I looked for the shear strain between [001] and [110] at which Cs2LiLaCl6 (Fm-3m) has a mean nearest-neighbour distance of 2.8081 Å, within 0.0004 Å. The runs used PBEsol in the unnamed plane-wave code. Keep in mind that the settings are limited to 0, +0.75, +1.5 and +2.25 %.

At 0 %, the result was 2.8104 Å.
My first run was at an end of the range. The value came out too high. That leaves settings on one side only, so I moved to +1.5 %. It gives 2.8049 Å.
From the last two runs, a linear estimate gives roughly +0.63 %. So I ran +0.75 %, the nearest setting. That gave 2.8078 Å.
This lies within the tolerance of the target. The search took three runs.